### Finding the right biaxial strain in the (100) plane for the in-plane stress of Co2PdPtO4 (C2/m)

At what biaxial strain in the (100) plane does the in-plane stress of Co2PdPtO4 (C2/m) reach 9.1 GPa, within 1.0 GPa? Calculations with PBEsol in CP2K answer the question. The calculations could be run only at -3, -1.5, +1.5 and +3 %.

We start at -1.5 %. The result is -6.8 GPa. The value stands too low at this point. Because more stretching needs more tensile stress, the right move is clear. The search goes to +1.5 %. There it finds 5.9 GPa. That was the right direction, just too short a step. So we push on to +3 %. The result is 11.0 GPa. Here the search comes up empty. The target of 9.1 GPa falls between the results of the neighbouring settings +1.5 % and +3 %. Neither one is close enough. +3 % comes nearest, with 11.0 GPa. Interpolating in a straight line suggests the target would be reached at about +2.4 %.

Here are all the runs, in the order they were carried out.

```
strain (%)  in-plane stress (GPa)
-1.5                         -6.8
1.5                           5.9
3                            11.0
```